# Screening crystals that contain hafnium for a target linear thermal expansion coefficient at 300 K

I want to find which of the 11 crystals that contain hafnium reaches a linear thermal expansion coefficient at 300 K of 7.7 ×10⁻⁶/K, within 0.3 ×10⁻⁶/K. To answer this I calculate one candidate at a time with PET-OMAD-S in UPET. I collected the bulk modulus of the candidates from earlier calculations in the following table.

```json
[
  {"candidate": "HfInPd2 (Heusler)", "bulk modulus (GPa)": 150.54},
  {"candidate": "HfZnCu2 (Heusler)", "bulk modulus (GPa)": 133.19},
  {"candidate": "HfSi (Cmcm)", "bulk modulus (GPa)": 142.47},
  {"candidate": "Hf3NbB8 (P6/mmm)", "bulk modulus (GPa)": 230.16},
  {"candidate": "HfFeSi (Pnma)", "bulk modulus (GPa)": 178.61},
  {"candidate": "HfSiO4 (I4_1/a)", "bulk modulus (GPa)": 246.51},
  {"candidate": "Zr3HfC4 (Pm-3m)", "bulk modulus (GPa)": 225.84},
  {"candidate": "ZrHf2C3 (Immm)", "bulk modulus (GPa)": 223.60},
  {"candidate": "HfNbB4 (Pmmm)", "bulk modulus (GPa)": 248.18},
  {"candidate": "HfTaNbC3 (I4mm)", "bulk modulus (GPa)": 269.43},
  {"candidate": "HfSi2 (Cmcm)", "bulk modulus (GPa)": 132.56}
]
```

Earlier results for crystals that contain hafnium show that those with a higher bulk modulus mostly have a smaller linear thermal expansion coefficient at 300 K. This relation guides the choice among the candidates. The first calculation, for ZrHf2C3, gives a linear thermal expansion coefficient at 300 K of 5.8 ×10⁻⁶/K. Since the result is below the target, I picked a crystal with a lower bulk modulus: HfFeSi, at 178.61 GPa. It gives 7.7 ×10⁻⁶/K. The result meets the target value 7.7 ×10⁻⁶/K, so this is the crystal I was looking for.